The goal is a density of states near the Fermi level of 1.877 states/eV per atom for La (hcp), give or take 0.004 states/eV per atom. The question is what biaxial strain in the (10-10) plane gets there. We use PBEsol+SOC calculations in VASP to find out. A separate method, r2SCAN, was used earlier to relax the crystal structures. Runs were possible at a fixed set of settings only. These were -2.25, -1.5, -0.75 and 0 %.

The first run is at −2.25 %. It gives 1.823 states/eV per atom. With −1.5 %, the value is 1.850 states/eV per atom. This setting comes next because the first run, at one end of the range, gave a value that was too low. Only one side was left to try.

Draw a straight line through the last two points. It reaches the target near −0.75 %. At −0.75 %, the nearest option, the result is 1.879 states/eV per atom. That is within the tolerance, and the search ends.